Calculations with PBE in the unnamed code locate the pressure that brings the volume per atom of Al2GaBN4 (Pm) to 9.412 Å³, within 0.020 Å³. The runs are restricted to 0, 3, 6 and 12 GPa.

The search starts at 3 GPa, with 9.533 Å³. The result is too high, and because pressure lowers the volume per atom, the correction points toward 6 GPa. The run there gives 9.407 Å³. This is within the tolerance of the target, and the search ends. The exact target of 9.412 Å³ corresponds, by interpolation, to about 5.88 GPa.